Finding the pressure at which La2NiSiO6 (P4/mmm) reaches a target density

For La2NiSiO6 (P4/mmm), the aim is to find the pressure at which the density comes to 6.84 g/cm³, within 0.02 g/cm³, using MACE-MPA-0 calculations in MACE. Only the settings 0, 3, 6 and 9 GPa were available for the runs.

A first run is made at 0 GPa and gives 6.73 g/cm³.

It is known that pressure raises the density. With the present value too low, the next run therefore uses 3 GPa, which yields 6.84 g/cm³.

The tolerance is satisfied at this point, which concludes the search.